### Share of Zr replaced by Pt needed to reach a target density in ZrSe2 (CdI2 type)

The task is to find the share of Zr replaced by Pt at which ZrSe2 (CdI2 type) has a density of 6.956 g/cm³, to within 0.200 g/cm³. The calculations use PBE+D3(BJ) in the unnamed plane-wave code. The data set covers the settings 0, 25, 50, 75 and 100 % and no others.

Run one is made at 0 %. It gives 5.675 g/cm³. Run one used an extreme setting and fell short of the target. With only one direction left to try, 50 % came next and gave 7.501 g/cm³. Drawing a straight line through the last two points gives about 35 % for the target. The nearest setting we can use is 25 %. It gives 6.522 g/cm³. Here the target falls in a gap. The results for the neighbouring settings 25 % and 50 % lie on either side of 6.956 g/cm³, and neither is within the tolerance. The nearest is 25 %, which gives 6.522 g/cm³. A linear estimate between the two places the target at roughly 36 %.

For reference, the runs described in this section are listed below in the order they were performed.

```
share replaced (%)  density (g/cm³)
0                             5.675
50                            7.501
25                            6.522
```